Searching tellurium-doped crystals that contain sulfur for a target change in volume per atom

Search over 13 tellurium-doped crystals that contain sulfur for a change in volume per atom of 1.3 %, within 0.1 %. One PET-OMat-S+D3(BJ) calculation per candidate, run in UPET. Earlier calculations give the distance to the site's neighbours of each candidate:

\begin{tabular}{lrrr}
\hline
candidate & crystal structure & defect & mean distance to neighbours (Å) \\
\hline
SnSeS & P2/m & Te-doped, cell of 24 atoms & 2.8909 \\
WS2 & P6\_3/mmc & Te-doped, cell of 24 atoms & 2.5676 \\
Hf2Se3S & Pm & Te-doped, cell of 24 atoms & 2.8695 \\
HfSn4Se3S7 & Cm & Te-doped, cell of 30 atoms & 2.8899 \\
MgZnCdS3 & P3m1 & Te-doped, cell of 24 atoms & 2.7742 \\
WMoSe2S2 & P3m1 & Te-doped, cell of 24 atoms & 2.6938 \\
GaS & P6\_3/mmc & Te-doped, cell of 32 atoms & 2.6037 \\
Ga3InS4 & P3m1 & Te-doped, cell of 32 atoms & 2.6167 \\
PtSnSe2S2 & P3m1 & Te-doped, cell of 24 atoms & 2.6584 \\
Sb2SeSI2 & Pmc2\_1 & Te-doped, cell of 24 atoms & 2.9047 \\
Sn4Se7S & P3m1 & Te-doped, cell of 36 atoms & 2.9018 \\
W2Se3S & P3m1 & Te-doped, cell of 24 atoms & 2.7057 \\
Hf3SeS5 & P3m1 & Te-doped, cell of 36 atoms & 2.8579 \\
\hline
\end{tabular}

Among tellurium-doped crystals that contain sulfur, a larger distance to the site's neighbours has mostly gone with a smaller change in volume per atom in earlier results. The search uses this to pick candidates.

Te-doped Hf2Se3S is calculated first and gives 1.5 %.

Too high. Te-doped SnSeS, whose distance to the site's neighbours is 2.8909 Å, is larger in distance to the site's neighbours and gives 1.3 %.

This crystal meets the target within the tolerance. The search stops here.